**Selecting from films with (110) faces by net spin moment per atom**

Using the unnamed code with r2SCAN+rVV10, the workflow calculates the net spin moment per atom of 8 films with (110) faces one by one until it finds a value of 1.8 μB, within 0.1 μB. Before these calculations, the crystal structures had been relaxed with a different method, PBE. For each candidate, the density of states near the Fermi level is known from previous calculations. The values are as follows.

| candidate | crystal structure | film | DOS within 0.2 eV of the Fermi level (states/eV per atom) |
|---|---|---|---|
| Al2CoRh(110) | P4/mmm | 6.2 Å | 0.4 |
| MnFeNi(110) | I4mm | 6.9 Å | 0.7 |
| TiZn2Ni2Au(110) | P4mm | 8.4 Å | 0.6 |
| Fe4Ni(110) | I4/m | 13.5 Å | 0.8 |
| Co2PdPt(110) | Pmmm | 8.7 Å | 0.9 |
| ScTaCo2(110) | P4/mmm | 6.5 Å | 0.6 |
| Co(110) | fcc | 5.0 Å | 1.0 |
| MnCo2Ni(110) | Pmm2 | 8.2 Å | 0.8 |

The choice is guided by earlier results for films with (110) faces, where the net spin moment per atom is mostly larger when the density of states near the Fermi level is higher.

For Co2PdPt(110), the first crystal calculated, the net spin moment per atom is 1.2 μB.

The result falls short of the target, so the search moves to Co(110), whose density of states near the Fermi level of 1.0 states/eV per atom is higher. It gives 1.9 μB.

The result matches the target of 1.8 μB within the tolerance, so the search stops with this crystal.